Among 11 crystals that contain scandium, we look for a minimum direct gap of 1.130 eV with a tolerance of 0.100 eV. The minimum direct gap of each candidate is calculated with RPBE in SIESTA, one at a time.

Each candidate's formation energy is known from earlier calculations. The values are:

| candidate | structure | formation energy (eV/atom) |
|---|---|---|
| ScAlO3 | R3c | -3.1046 |
| ScAlN2 | I4_1/amd | -1.4776 |
| ScN | P6_3/mmc | -1.9155 |
| Sc3Al2N5 | C2/m | -1.5551 |
| ScGaCu2O4 | P-3m1 | -1.7824 |
| Sc3InN4 | P4/mmm | -1.3601 |
| Sc3InO6 | R3 | -2.8958 |
| ScAlGaN3 | Imm2 | -0.9806 |
| ScGaO3 | R3m | -2.3659 |
| ScAl2InO6 | R3 | -2.5795 |
| ScAlO3 | C2/m | -3.1079 |

To decide which candidate to try, we use what is known about crystals that contain scandium. Earlier results show that those with a higher formation energy mostly have a smaller minimum direct gap.

The first candidate is Sc3InN4. Its minimum direct gap comes out as 0.416 eV.

This is too low, so the next candidate should have a lower formation energy. We take ScGaCu2O4, whose formation energy is -1.7824 eV/atom. It gives 1.250 eV.

Linear estimate from the last two results: formation energy about -1.7216 eV/atom. The nearest remaining candidate, Sc3Al2N5 at -1.5551 eV/atom, gives 1.592 eV.

Sc3Al2N5 gives a result further from the target, although the rule of thumb suggested otherwise. Other factors besides the formation energy play a role. The search continues. To lower the result, we choose a higher formation energy. The candidate ScAlN2 (-1.4776 eV/atom) gives 1.109 eV.

No further crystals need to be checked, because this result is within the tolerance. This crystal is the one that was looked for.